Adjusting the biaxial strain in the (001) plane to set the volume per atom of SiC3 (P-4m2)

For SiC3 (P-4m2), the aim was to find the biaxial strain in the (001) plane at which the volume per atom came to 7.934 Å³, to within 0.030 Å³. This was done by calculations with PBEsol, using SIESTA. Only the settings -2, -1, 0, +1 and +2 % were open to calculation.

The search began at -2 %, where the value came out at 7.790 Å³. The value obtained so far was too low. Since stretching a crystal usually gives it more volume, the next run used -1 %, which gave 7.917 Å³. This lay within the tolerance of the target, and the search ended there after two runs.